# Finding the biaxial strain in the (110) plane that gives Cu2ZnSnS4 (I-4) a chosen volume per atom

The biaxial strain in the (110) plane is varied until the volume per atom of Cu2ZnSnS4 (I-4) comes to 20.606 Å³, within 0.030 Å³. The runs use HSE06 in VASP 6.6.1. Runs can only be done at 0, +0.8, +1.6 and +2.4 %.

The search starts at +2.4 %. The result is 20.802 Å³.

The current result is too high, and stretching a crystal usually gives it more volume. The search therefore continues with +1.6 %, which gives 20.587 Å³.

That lies within the tolerance around the target of 20.606 Å³. The search stops here.